The aim of this part was to find the shear strain between [010] and [100] at which the minimum direct gap of Sc6InN7 (C2/m) reached 1.06 eV, within 0.01 eV. To answer this, calculations were run with PBE in Quantum ESPRESSO. We were able to run the calculations at 0, +2.25, +4.5 and +6.75 % and at no other settings.

The first setting tried was 0 %, and the result was 1.18 eV. With the first result too high at the outermost setting, only one direction was left to search. I then ran +4.5 %, and it gave 1.06 eV. This met the target of 1.06 eV within the tolerance, so the search was complete.